Here the search runs over 12 crystals of three elements: the aim is a density of 7.883 g/cm³, within 0.300 g/cm³, and each candidate is calculated on its own with PET-OMat-S in UPET.

What we do know beforehand is the mean atomic mass of every candidate, as follows.

| candidate | structure | mean atomic mass (u) |
|---|---|---|
| TiWSi2 | Imm2 | 71.97 |
| GePb3Te4 | P4/mmm | 150.58 |
| AlFeCo2 | P4/mmm | 50.17 |
| LaMg2Pt9 | R-3m | 161.94 |
| V4Ni4N | Imm2 | 50.28 |
| Ga3PN2 | P3m1 | 44.69 |
| Ta5CrC6 | C2/m | 85.73 |
| LuRh3B | Pm-3m | 98.90 |
| Co2SnO4 | Imma | 42.94 |
| NaGaO2 | R-3m | 31.18 |
| MnFeSb | P4/nmm | 77.51 |
| AlAgSe2 | P-4m2 | 73.20 |

Looking at earlier results for crystals of three elements, a higher mean atomic mass generally comes with a higher density. This trend, limited to crystals of three elements, shapes the search.

The search opens with LaMg2Pt9, and the result is 14.748 g/cm³.

Since the value is above the target, a crystal with a lower mean atomic mass comes next. TiWSi2, whose mean atomic mass is 71.97 u, yields 8.089 g/cm³.

With that result, the search has found its crystal, after two runs.